## Which of the crystals of three elements has the minimum direct gap we need

The question was which of 15 crystals of three elements has a minimum direct gap of 0.616 eV, to within 0.100 eV. I calculated the minimum direct gap for one candidate at a time with PBE in FLEUR MaX-R8.1. For the geometries, I used structures that had been relaxed with PBEsol beforehand.

The mean atomic mass of every candidate is already known and is listed below.

| candidate | structure | mean atomic mass (u) |
|---|---|---|
| Cd2HgTe3 | I-4m2 | 134.70 |
| ZnSiO3 | Pnma | 28.29 |
| HfSi3O8 | Cmmm | 32.56 |
| Rb2TiCl6 | Fm-3m | 47.94 |
| GaInO3 | P6_3/mmc | 46.51 |
| SrNb2O6 | P4/mmm | 41.05 |
| GaAl3N4 | P3m1 | 25.84 |
| LiCuS2 | Pnnm | 33.65 |
| Zn3CdSe4 | P-43m | 78.05 |
| YAl2N3 | P-3m1 | 30.82 |
| Ga2PN | Pmc2_1 | 46.11 |
| K3TeF | Pm-3m | 52.78 |
| ZnHgS2 | P-4m2 | 82.52 |
| Ba2ZnN2 | I4/mmm | 73.61 |
| Pb3Se2S | Immm | 135.27 |

Earlier results for crystals of three elements show that those with a higher mean atomic mass mostly have a smaller minimum direct gap, and I used that to guide the choice.

The search began with SrNb2O6, giving 2.151 eV. Since the result is above the target, I picked ZnHgS2, whose mean atomic mass is higher, at 82.52 u. It came out at 0.587 eV. So this is the crystal in question, and the search ended after two runs.